Calculations with r2SCAN in VASP serve to find the biaxial strain in the (010) plane at which the mean nearest-neighbour distance of Ga8GeSnO16 (P-1) equals 1.8650 Å within 0.0010 Å. Calculations are available only at -3, -2, -1 and 0 %.

At 0 %, the first run yields 1.8720 Å.

Since stretching a crystal usually moves its atoms apart and the present value is too high, -1 % is the natural next setting. It yields 1.8645 Å.

With this value inside the tolerance, no further runs are needed.